# Screening of crystals of space group R3m for a specified mean nearest-neighbour distance

Which of 13 crystals of space group R3m comes to a mean nearest-neighbour distance of 1.96 Å, within 0.03 Å, was determined through successive PET-OMAD-S+D3(BJ) calculations in UPET 0.3.1, one candidate per run.

The candidates are listed below together with their known mean atomic masses.

| candidate | mean atomic mass (u) |
|---|---|
| Zn2Hg3Te4Se | 132 |
| MgGaInO4 | 39 |
| TiSi3C4 | 23 |
| InAs3Se3S3 | 67 |
| AlGaIn2Sb4 | 102 |
| Ga3AlAs4 | 67 |
| Zn2TeSe | 84 |
| As2Te2Se | 97 |
| GaAlSb2 | 85 |
| GaIn3As3P | 84 |
| AlGaIn2P4 | 56 |
| AlGaIn2As4 | 78 |
| GaBPN | 31 |

Among crystals of space group R3m, a higher mean atomic mass has in earlier results mostly gone with a larger mean nearest-neighbour distance, which served as a guide in choosing the next candidate.

1. A calculation for AlGaIn2As4, the first candidate, yields 2.49 Å.
2. This is too high, so a crystal with a lower mean atomic mass is taken next: GaBPN, with a mean atomic mass of 31 u. It gives 1.76 Å.
3. Drawing a straight line through the last two points suggests a mean atomic mass of roughly 44 u, and MgGaInO4, at 39 u, is the closest candidate left. Its value is 1.98 Å.

Its result meets the target of 1.96 Å within the tolerance, which identifies it as the crystal sought.